Finding the biaxial strain in the (001) plane that gives BaYSe2F (P4/mmm) a chosen density

Our aim is a density of 4.787 g/cm³ for BaYSe2F (P4/mmm), within 0.010 g/cm³, by choosing the biaxial strain in the (001) plane. We find the right setting through BEEF-vdW calculations done with VASP. Calculations can be run only at the settings -3, -2, -1 and 0 %.

We start with -1 % and obtain 4.873 g/cm³.

We know that stretching a crystal usually lowers its density. With the current value too high, this points to 0 % as the next setting, and the run there gives 4.787 g/cm³. This is within the tolerance, so the search ends here.